# Finding the pressure that gives MnFeNiPt (Pmmm) a target lattice parameter b

The target here is a lattice parameter b of 3.5540 Å for MnFeNiPt (Pmmm), accepted within 0.0009 Å. Runs at different values of the pressure are calculated with PET-OMat-S in UPET 0.3.1 until one meets it. Calculations are possible at 0, 1.5, 3 and 4.5 GPa. Settings in between these values are not covered.

Starting at 0 GPa, the calculation returns 3.5721 Å.
So far the value is too high. It is known that pressure usually shortens the lattice parameters, and this points to 3 GPa as the next setting. The run there returns 3.5590 Å.
A linear estimate from the last two results places the target near 4.1 GPa. The next run is therefore at 4.5 GPa, the closest setting available, and it gives 3.5539 Å.
The search is complete after three runs, because this value is within the tolerance.